## Determination of the pressure at which NbReSe2S2 (R3m) attains a prescribed volume per atom

Runs at different values of the pressure were performed with PBE+D3(BJ) in VASP 6.6.1 in order to bring the volume per atom of NbReSe2S2 (R3m) to 17.956 Å³, within 0.040 Å³. Only the settings 0, 1, 2 and 3 GPa could be sampled in the runs.

The first calculation, at 0 GPa, gives 18.559 Å³. The last value was found to be too high. This points to the side of 2 GPa, because pressure lowers the volume per atom, and a value of 17.972 Å³ was obtained with that setting. This result meets the target within the tolerance. The search was accordingly concluded, two runs having been made in all.